This search targets a volume per atom of 11.234 Å³, within 0.010 Å³, for LiInO2 (R-3m), varying the strain along [0001] under uniaxial stress. All runs use PBE+D3(BJ) in CP2K. Calculations are available only at the following settings: -1.5, -0.75, 0, +0.75 and +1.5 %.

Starting at +0.75 %, the calculation returns 11.165 Å³. It is known that stretching a crystal usually gives it more volume. As the value was too low, the search moved to +1.5 %, and the result was 11.228 Å³. The deviation from the target is within the tolerance. The search therefore ends.